### Finding the share of Ge replaced by Al that gives TiSiGe (Fdd2) a target lattice parameter c

For TiSiGe (Fdd2) we ask which share of Ge replaced by Al gives a lattice parameter c of 8.4738 Å within 0.0030 Å. The answer comes from a series of PW91 calculations carried out in GPAW 26.7.0. Keep in mind that runs are possible only at 0, 25, 50, 75 and 100 %.

We start at 0 % and obtain 8.4849 Å. With the first run at one end of the range giving too high a value, the search can only continue toward the other end. The next step is 25 %, which yields 8.4759 Å. With this, we are within the tolerance of the target, and no further runs are needed.